## How to find the biaxial strain in the (110) plane that gives HfC (rock salt) a wanted mean nearest-neighbour distance

Using PBE in VASP 6.6.1, we calculate the mean nearest-neighbour distance of HfC (rock salt) at several settings of the biaxial strain in the (110) plane, looking for the one that gives 2.2546 Å within 0.0040 Å. Runs are available at -3, -1.5, 0, +1.5 and +3 % and at no other settings.

We start at 0 % and get 2.3235 Å.
The value so far is too high. We know that stretching a crystal usually moves its atoms apart, so the next setting to try is -1.5 %. It gives 2.2886 Å.
The straight line through our last two points crosses the target near -3.0 %. Running at -3 %, the closest setting, gives 2.2538 Å.
This is within the tolerance of the target, so the search ends here after three runs.

To close this part, the following table gathers all the runs in the order they were carried out.

| strain (%) | mean nearest-neighbour distance (Å) |
|---|---|
| 0 | 2.3235 |
| -1.5 | 2.2886 |
| -3 | 2.2538 |